At which biaxial strain in the (0001) plane does the volume per atom of NbMoN2 (P-6m2) reach 10.88 Å³, within 0.03 Å³? Calculations with SevenNet-0 in SevenNet 0.13.0 should answer this. Keep in mind that runs are restricted to -2, -1, 0, +1 and +2 %.

At +2 %, the result is 10.99 Å³. We are too high at the moment. Since stretching a crystal usually gives it more volume, +1 % is the sensible next step. It comes out at 10.89 Å³. Close enough to the target of 10.88 Å³. The search ends after two runs.